At which pressure does the effective hole mass of MgGeO3 (C2/c) reach 2.068 mₑ, within 0.006 mₑ? We answer this with TPSS calculations in VASP. A relaxation with PBE precedes these calculations and supplies the crystal structures. The available runs cover 0, 1.5, 3, 4.5 and 6 GPa and no other settings.

The search begins at 6 GPa, with a result of 1.984 mₑ.

An extreme setting gives the first value, and that value is too low. The search therefore continues on the one remaining side with 3 GPa, which returns 2.056 mₑ.

The last step moved in the right direction but not far enough, so the next run goes further, to 1.5 GPa. It gives 2.086 mₑ.

The target of 2.068 mₑ lies between the results for 1.5 GPa and 3 GPa, which are neighbouring settings, but neither result falls within the tolerance. The closest is 3 GPa, with 2.056 mₑ. A straight line between the two results reaches the target at about 2.4 GPa.